We want a crystal with a minimum direct gap of 0.619 eV, within 0.070 eV, from a list of 14 crystals of space group P-6m2. Method: r2SCAN, program: VASP, one candidate per run. The structures used here were relaxed with PBE+D3(BJ) first. Known mean atomic mass values for the candidates:

```
candidate,mean atomic mass (u)
GaAlN2,31
InAlN2,42
GaInTe2,110
InSe,97
WTeSe,130
GaInSe2,86
AlBN2,16
WMoSe4,99
Ga2TeSe,87
MoTeSe,101
WMoO4,57
W3MoS8,75
WMoS4,68
InTe,121
```

Earlier results for crystals of space group P-6m2 show that those with a higher mean atomic mass mostly have a smaller minimum direct gap, which helps pick the next candidate.

1. Run 1 is WMoO4, and the minimum direct gap comes out as 1.471 eV.
2. Since the value exceeds the target, the next candidate is InSe, whose mean atomic mass is higher at 97 u. Its result is 0.701 eV.
3. Going by a linear estimate, the target sits at a mean atomic mass of about 101 u. We ran MoTeSe (101 u), the closest left, and got 0.705 eV.
4. Not what the rule of thumb predicted: MoTeSe is further off. Mean atomic mass isn't everything here. On to the next. Since the value exceeds the target, the next candidate is InTe, whose mean atomic mass is higher at 121 u. Its result is 0.622 eV.

That settles it: this is the crystal we were looking for.